## Finding the strain along [110] under uniaxial stress that sets the uniaxial stress of Cu3AsS4 (P-43m)

The question is at which strain along [110] under uniaxial stress the uniaxial stress of Cu3AsS4 (P-43m) reaches 1.819 GPa, within 0.200 GPa. Calculations with HISS in the unnamed plane-wave code answer it. Runs are available only at -2, -1, +1 and +2 %.

Run one is at -2 % and gives -1.989 GPa. The last result was too low. The next setting was chosen on the side indicated by a known effect. That effect is that more stretching needs more tensile stress. With +1 %, the value is 0.987 GPa.

A straight line through the last two runs reaches the target at about +1.8 %. The nearest available setting is +2 %. It gives 1.821 GPa. The search finished after three runs. The last result is within the tolerance.